For ZnSiN2 (P-6m2), the pressure giving a lattice parameter c of 5.31 Å (within 0.01 Å) is determined by a series of PBE+D3(BJ) runs in VASP. Calculations are available for 0, 1.5, 3 and 6 GPa only.

Starting at 0 GPa, a value of 5.41 Å is obtained.

The result is too high, and pressure usually shortens the lattice parameters. The next setting is therefore 1.5 GPa, for which 5.36 Å is obtained.

A linear estimate from the last two runs places the target at about 3.0 GPa, so the nearest available setting, 3 GPa, is used. It gives 5.31 Å.

With this, the tolerance is satisfied. In total, three runs were made.